**NbSn2S6 (P-3m1): the pressure that gives a chosen lattice parameter a**

This section asks which pressure gives NbSn2S6 (P-3m1) a lattice parameter a of 3.5814 Å, within 0.0040 Å, and answers it with rVV10 calculations in the unnamed code. Calculations can be done at 0, 2, 4 and 6 GPa and at no other setting.

The first run, at 2 GPa, gives 3.6076 Å. It is known that pressure usually shortens the lattice parameters. With the current value too high, the search continues at 6 GPa, which yields 3.5600 Å. A linear estimate from the last two runs puts the target at about 4.2 GPa. The nearest available setting, 4 GPa, gives 3.5827 Å. This is within the tolerance, and the search ends.